## Finding the shear strain ε_xz that gives Hf (hcp) a chosen energy above the undeformed crystal

Using LDA in the unnamed code, we vary the shear strain ε_xz for Hf (hcp) until its energy above the undeformed crystal comes to 1.6 meV/atom, within 0.2 meV/atom. Keep in mind that runs can be done only at +0.29, +0.57, +0.86, +1.14, +1.43, +1.71 and +2 %.

The search begins with a run at +1.71 %, which gives 3.3 meV/atom. The current result is too high. We know that the energy rises as the crystal is deformed further, so we move to +1.43 %, and the value there is 2.3 meV/atom. We are closer, but not there yet. Going further, to +1.14 %, gives 1.5 meV/atom. This result is close enough to 1.6 meV/atom, so we stop here.